In this exercise we ask at which pressure the lattice parameter c of LaAlO3 (Imma) reaches 5.3796 Å, within 0.0040 Å. We answer the question with SevenNet-0 calculations in SevenNet. For this task, the runs have been set up at 0, 2, 4 and 8 GPa and at no other settings.

We begin with a run at 2 GPa, which gives 5.3991 Å. Our current result is too high, and we know that pressure usually shortens the lattice parameters. This tells us which side of the range to search, and the next run, with 4 GPa, gives 5.3802 Å. That is close enough to the target of 5.3796 Å, and the search stops after two runs.